The task is to find out at which strain along [0001] under uniaxial stress the transverse strain of ErSi2 (P6/mmm) equals −0.23 %, within 0.05 %, using calculations with PBEsol in VASP. For this question, the runs are limited to -2, -1, +1 and +2 %. Other settings cannot be computed here.

The calculation at +1 % comes first and gives −0.06 %. So far the value is too high. Here some physics helps: a crystal that is stretched in one direction usually shrinks across it. Following that, we try +2 % and get −0.22 %. Good, that lies within the tolerance of the target value. The search ends here.